The question: which of 13 crystals that contain hafnium has a volume per atom of 16.382 Å³, within 0.200 Å³? The volume per atom is calculated with SevenNet-0 in SevenNet 0.13.0, one candidate at a time. For each candidate, the mean atomic mass is already known:

| candidate | mean atomic mass (u) |
|---|---|
| Mg2HfTiO6 (I4mm) | 37.1 |
| Zr3Hf2VN6 (C2) | 63.8 |
| HfSiN2O (Cm) | 50.1 |
| LiEuHfWO6 (F-43m) | 61.7 |
| ZrHf2SnO8 (Pmmm) | 57.9 |
| HfMoP2 (Imm2) | 84.1 |
| HfTiW2Si4 (Pm) | 88.3 |
| HfNbO4 (I4_1/amd) | 55.9 |
| KLaHf2O6 (P4/mmm) | 63.1 |
| Hf4CN (P2/c) | 123.3 |
| Sr3Hf2SnO9 (P-3m1) | 58.8 |
| Hf2Si (I4/mcm) | 128.4 |
| HfTiC2 (R-3m) | 62.6 |

The trend holds within crystals that contain hafnium. Earlier results link a higher mean atomic mass to a larger volume per atom in most cases. So the mean atomic mass guides the choice.

We calculate HfTiC2 first. Its volume per atom is 11.443 Å³.

We are below the target. We pick a crystal with a higher mean atomic mass. That is Hf4CN, with 123.3 u, and it gives 16.408 Å³.

This crystal is the one sought. The search took two runs.